## Band gap screening across films that contain barium

Question: which of 13 films that contain barium has a band gap of 2.7 eV, within 0.1 eV? The band gap is calculated with LDA in GPAW 26.7.0, one candidate at a time. Earlier calculations give the following values of the mean nearest-neighbour distance for the candidates.

| candidate | crystal structure | film | mean nearest-neighbour distance (Å) |
|---|---|---|---|
| Ba2SrS3(001) | – | 9 Å, Ba at the surface | 2.95 |
| BaZn2As2(010) | Pnma | 4.2 Å | 2.54 |
| BaS(110) | rock salt | 8.9 Å | 2.99 |
| BaSrSnO4(001) | – | 13 Å, Sr at the surface | 2.20 |
| BaPb3(0001) | R-3m | 22.6 Å | 3.32 |
| BaSnPbO4(001) | – | 13 Å, Pb at the surface | 2.20 |
| BaCuTeF(100) | P4/nmm | 4.3 Å | 2.52 |
| Ba2SnO4(001) | I4/mmm | 13.2 Å | 2.23 |
| BaCuP(11-20) | P6_3/mmc | 8.2 Å | 2.52 |
| BaSi2(11-20) | P6/mmm | 10.2 Å | 2.70 |
| Ba2PCl(11-20) | R-3m | 9.1 Å | 3.02 |
| BaSnS2(010) | P2_1/c | 17.8 Å | 2.66 |
| BaCO3(001) | Pnma | 17.8 Å | 1.56 |

For films that contain barium, earlier results indicate that the band gap is mostly smaller when the mean nearest-neighbour distance is larger. This is used to select candidates. BaSnS2(010) is taken first. Result: 1.6 eV. The value is below the target. The next candidate, Ba2SnO4(001), has a smaller mean nearest-neighbour distance (2.23 Å) and gives 2.7 eV. With a deviation from 2.7 eV inside the tolerance, this crystal is the one sought.